Looking among crystals of space group Immm for a given formation energy

I go through 10 crystals of space group Immm one by one, calculating the formation energy with PBE in VASP, until one is within 0.030 eV/atom of -0.364 eV/atom. The candidates with their known mean atomic mass:

```
candidate  mean atomic mass (u)
Zr3CN2                     52.3
RhRu2                     101.7
Y6GaNi2                    80.1
MgHfB4                     41.0
NbW2C3                     82.8
Pt2Ir                     194.1
Cs2NbAsP                   92.9
Pd3Pt2                    141.9
AgAu4                     179.2
La3Ni4Si4                  69.4
```

I go by a trend from earlier results for crystals of space group Immm: the ones with a higher mean atomic mass mostly also have a higher formation energy. I start with RhRu2: 0.056 eV/atom. Since the value is too high, I pick La3Ni4Si4, whose mean atomic mass is lower at 69.4 u. Result: -0.758 eV/atom. A straight line through the last two results puts the target at a mean atomic mass of about 85.0 u. Of the candidates left, NbW2C3 is nearest (82.8 u), and it gives -0.066 eV/atom. The linear estimate from the last two results is a mean atomic mass of roughly 77.0 u. The closest remaining candidate is Y6GaNi2, at 80.1 u. Result: -0.371 eV/atom. Done. Y6GaNi2 reaches -0.371 eV/atom, close enough to -0.364 eV/atom, after four runs.